Goal: find which of 11 crystals that contain zirconium has a density of 6.280 g/cm³, within 0.300 g/cm³. The density is calculated for one candidate at a time with PBE in the unnamed code.

Candidates with their known mean atomic mass:

```
candidate           mean atomic mass (u)
Zr4Cl (Pm-3m)                       80.1
ZrNb2B4 (Immm)                      45.8
ZrRe3 (P6_3/mmc)                   162.5
Zr2Si3 (P-6m2)                      53.3
ZrTa3 (Cu3Au type)                 158.5
BaZrO3 (P4mm)                       55.3
Zr2TiN3 (P-3m1)                     45.4
Zr2TeSe (P-3m1)                     97.3
ZrBr2Cl (P6/mmm)                    71.6
ZrTaN (P4/nmm)                      95.4
Zr3C2 (Cmmm)                        59.5
```

In crystals that contain zirconium, mean atomic mass is a useful guide, since earlier results mostly pair a higher mean atomic mass with a higher density.

ZrRe3 is calculated first and gives 16.290 g/cm³.

The value lies above the target. A lower mean atomic mass is called for, and BaZrO3, at 55.3 u, gives 6.082 g/cm³.

That matches the target of 6.280 g/cm³ within the tolerance. Search done after two runs.